**Setting the work function of W2B (I4/mcm) through the thickness of a film with (101) faces**

Calculations with PBEsol in GPAW 26.7.0 are used to find the thickness of a film with (101) faces that brings the work function of W2B (I4/mcm) to 4.371 eV, within 0.010 eV. Calculations are available only at the following settings: 3.6, 5.4, 7.2 and 9 Å.

Starting at 9 Å, the value comes out as 4.448 eV. A value that is too high at an extreme setting leaves one direction open. The search moves to 5.4 Å, which gives 4.372 eV. This is within the tolerance, which ends the search after two runs.